Calculations with r2SCAN+rVV10 in VASP determine at which strain along [010] under uniaxial stress the volume per atom of SnPbSe2 (Amm2) reaches 27.42 Å³ within 0.02 Å³. The accessible settings are limited to -1, 0, +1 and +2 %.

At 0 %, the first run yields 27.49 Å³. The current value is too high, and stretching a crystal usually gives it more volume. Accordingly, −1 % is tried next and yields 27.38 Å³. Between the neighbouring settings −1 % and 0 % the result passes the target of 27.42 Å³, yet neither run is within tolerance. The nearest result is 27.38 Å³, from −1 %. Interpolating linearly gives about −0.6 % for the target.